Sc4InN5 (I4/m): finding the biaxial strain in the (001) plane that gives the wanted density

For Sc4InN5 (I4/m), which biaxial strain in the (001) plane gives a density of 5.189 g/cm³? A result within 0.010 g/cm³ counts. We find out with PET-OMat-S+D3(BJ) in UPET. The calculations can be done at -1, 0, +1 and +2 %. No other settings are available.

Our first setting is -1 %. It gives 5.331 g/cm³. The last value was too high. Since stretching a crystal usually lowers its density, the right move is toward +1 %. The result there is 5.184 g/cm³. This is close enough to the target of 5.189 g/cm³, and we stop after two runs. If we interpolate between the runs, the value hits exactly 5.189 g/cm³ at about +0.93 %.